### Crystals of three elements with a desired Young's modulus

PBE calculations in the unnamed code, one candidate at a time, are used to find which of 8 crystals of three elements reaches a Young's modulus of 276.8 GPa within 10.0 GPa. The volume per atom of each candidate is known from earlier calculations, as listed below.

```
candidate          volume per atom (Å³)
Lu4SeS3 (Pm-3m)                   20.25
NbNiMo2 (Heusler)                 15.21
Cd2TeSe (P-4m2)                   32.89
Ga3AlAs4 (P-4m2)                  23.65
LiY6In (P-6m2)                    29.36
Si4PbC5 (R3m)                     11.96
HfVN2 (P-6m2)                     10.23
InPt5Pb (P4/mmm)                  18.60
```

Earlier results show that crystals of three elements with a larger volume per atom mostly have a lower Young's modulus. The selection follows this trend.

First, Lu4SeS3 is calculated: 96.1 GPa.

The value is too low. HfVN2, with a smaller volume per atom (10.23 Å³), gives 356.5 GPa.

The linear estimate is a volume per atom of about 13.30 Å³. Si4PbC5, whose volume per atom is 11.96 Å³, comes nearest and gives 324.6 GPa.

A straight line through the last two results puts the target at a volume per atom of about 14.55 Å³. Of the remaining candidates, NbNiMo2 (15.21 Å³) comes nearest and gives 117.7 GPa.

The search ends without a match. The results so far and the guiding rule place the wanted volume per atom between 11.96 Å³ and 15.21 Å³, but no untried candidate falls in this interval. The closest result is that of Si4PbC5, at 324.6 GPa.